## Searching among crystals that contain yttrium for a target elastic constant C12

This section seeks, among 15 crystals that contain yttrium, one whose elastic constant C12 is 26 GPa within 4 GPa. Each candidate is calculated in turn with PET-MAD-S 1.6+D3(BJ) in UPET. From earlier calculations, the mean nearest-neighbour distance is available for every candidate. These values appear in the table that follows.

| candidate | structure | mean nearest-neighbour distance (Å) |
|---|---|---|
| CsYF4 | R-3m | 2.34 |
| YAlN2 | P4/mmm | 2.28 |
| YAlGaN3 | P3m1 | 2.16 |
| YSc2InN4 | R3m | 2.29 |
| Y2Sc3Al2N7 | R3m | 2.22 |
| YScN2 | P4/nmm | 2.24 |
| YSc3Al4N8 | R-3m | 2.11 |
| Y4As2Se3 | P-6m2 | 2.83 |
| YSc2Al2N5 | R-3m | 2.16 |
| YScAlN3 | P3m1 | 2.21 |
| YSbI6 | R3 | 3.03 |
| KYS2 | R-3m | 2.86 |
| LuYV2O8 | I-4m2 | 1.80 |
| YSc2N3 | P-3m1 | 2.29 |
| Y5AlAs6 | P-6m2 | 2.77 |

For crystals that contain yttrium, earlier results indicate that a larger mean nearest-neighbour distance usually comes with a lower elastic constant C12. The search uses this as a guide. The first candidate is Y2Sc3Al2N7, with an elastic constant C12 of 123 GPa. Too high a result points to a larger mean nearest-neighbour distance, and YSbI6, at 3.03 Å, is calculated next, yielding 7 GPa. Linear estimation from the last two results gives a mean nearest-neighbour distance of about 2.90 Å. Of the remaining crystals, KYS2, at 2.86 Å, lies nearest, and it yields 24 GPa. With this result inside the tolerance, the search among crystals ends after three runs.